The aim is to find the pressure at which the volume per atom of Mg2Zn5O7 (R3m) equals 11.4 Å³, within a tolerance of 0.1 Å³. The calculations use rigid-ion Morse in LAMMPS. The set of settings at which calculations were possible is limited to 0, 4, 8, 12 and 16 GPa.

At 0 GPa, the initial run yields 11.8 Å³. The value obtained so far is too high. Since pressure lowers the volume per atom, the next run uses 4 GPa, which gives 11.5 Å³. With this result inside the tolerance, the search is complete after two runs.